At which pressure does the volume per atom of CuPt (P4/mmm) come to 13.300 Å³? We accept results within 0.020 Å³. The calculations use MEAM in LAMMPS 22 Jul 2025. The runs are limited to 0, 1.5, 3, 4.5 and 6 GPa.

At 0 GPa, the first run gives 13.504 Å³. The value so far is too high. We know that pressure lowers the volume per atom. So the next run used 1.5 GPa. It gave 13.393 Å³. Fitting a straight line to the last two runs, we expect the target at about 2.8 GPa. We run at 3 GPa, as close as we can get. The result is 13.287 Å³. That is close enough to the target of 13.300 Å³. The search stops here.